### Selecting from crystals that contain sulfur a crystal of given Grüneisen parameter

Calculations with VASP, using PBE, are performed candidate by candidate in order to find which of 8 crystals that contain sulfur has a Grüneisen parameter of 1.501, within 0.030.

Previous calculations provide the formation energy for all of the candidates. These values are given below.

```
candidate     structure  formation energy (eV/atom)
HgS         zinc blende                       -0.12
CdS         zinc blende                       -0.63
Li2S       antifluorite                       -1.35
ZnS         zinc blende                       -0.80
BeS         zinc blende                       -1.06
SrS           rock salt                       -2.15
BaS           rock salt                       -2.12
Na2S       antifluorite                       -1.07
```

Among crystals that contain sulfur, a higher formation energy has generally gone together with a smaller Grüneisen parameter in earlier results. The search makes use of this.

Starting with HgS, one obtains a Grüneisen parameter of 0.684.

The value lies below the target, and Li2S, whose formation energy of -1.35 eV/atom is lower, is tried next. The result is 1.284.

The next candidate, BaS, has a lower formation energy, namely -2.12 eV/atom, since the last result was too low. Its value is 1.512.

This crystal therefore meets the requirement, and the search is complete.